The question here is which of 12 crystals of space group P-6 has a longitudinal speed of sound of 4.7 km/s, within 0.1 km/s. The longitudinal speed of sound is calculated with PET-OMAD-S in UPET 0.3.1, one candidate at a time.

Earlier calculations give the mean nearest-neighbour distance for every candidate, as shown in the following table.

| candidate | mean nearest-neighbour distance (Å) |
|---|---|
| Pt6Si2Ge | 2.45 |
| TaReMoP3 | 2.44 |
| Ta3VW2C6 | 2.10 |
| TaVN2 | 2.00 |
| ZrTaN2 | 2.15 |
| ZrPd4Si | 2.57 |
| Ta4NbVN6 | 2.06 |
| Hf3Ge3N8 | 1.90 |
| Ta2NbN3 | 2.08 |
| Ta2WN3 | 2.07 |
| Ta3V2WC6 | 2.08 |
| Pd6Si2Ge | 2.48 |

We rely on a trend seen in earlier results for crystals of space group P-6. Those with a larger mean nearest-neighbour distance mostly have a lower longitudinal speed of sound.

1. First we calculate Ta2NbN3, which gives 6.5 km/s.
2. The value is too high, which points to a larger mean nearest-neighbour distance. The next choice, ZrPd4Si at 2.57 Å, yields 4.8 km/s.

So this is the crystal that was looked for, and no further candidates need to be checked.